This section follows a search for the biaxial strain in the (100) plane at which the density of SnPb7Se4S4 (Cmmm) equals 7.884 g/cm³ within 0.008 g/cm³, using PBEsol in VASP. It is worth keeping in mind that the runs are limited to a fixed set of settings, namely -1.5, -1, -0.5 and 0 %.

Our first run is at -0.5 %. It gives 7.838 g/cm³.

As stretching a crystal usually lowers its density, and the present value is too low, the search moves towards -1 %. With this setting we obtain 7.888 g/cm³.

This agrees with the target within the tolerance, which concludes the search.